Which of 11 crystals that contain antimony has a band gap of 0.382 eV, within 0.030 eV? We calculated the band gap with r2SCAN in VASP 6.6.1, one candidate at a time. Structural relaxation had been carried out beforehand using PBEsol.

The mean atomic mass of each candidate is already known and is listed below.

| candidate | structure | mean atomic mass (u) |
|---|---|---|
| LaFe4Sb12 | Im-3 | 107.26 |
| Ga2InSbP2 | I-4m2 | 73.00 |
| SbTe | P-3m1 | 124.68 |
| FeRu6Sb | P4/mmm | 98.00 |
| AlGa2Sb2As | Cm | 80.81 |
| In3SbP2 | Imm2 | 88.03 |
| Al2Ga3Bi2Sb3 | R3m | 104.64 |
| Al12BiSb2As3P6 | P1 | 49.45 |
| Ba2AgSb | Heusler | 126.07 |
| In2B3Sb3As2 | Cm | 77.72 |
| Al5InSb4As2 | Cm | 73.88 |

Earlier results for crystals that contain antimony show that those with a higher mean atomic mass mostly have a smaller band gap. This trend was used to guide the choice among the candidates.

The search started with LaFe4Sb12, whose band gap comes out as 0.000 eV. The value lies below the target. The next candidate, AlGa2Sb2As, has a lower mean atomic mass of 80.81 u and gives 0.485 eV. Linear estimation from the two most recent results points to a mean atomic mass of about 86.43 u. Among the remaining crystals, In3SbP2, with 88.03 u, is closest and gave 0.386 eV. This crystal thus satisfies the target of 0.382 eV within the tolerance and is the one sought.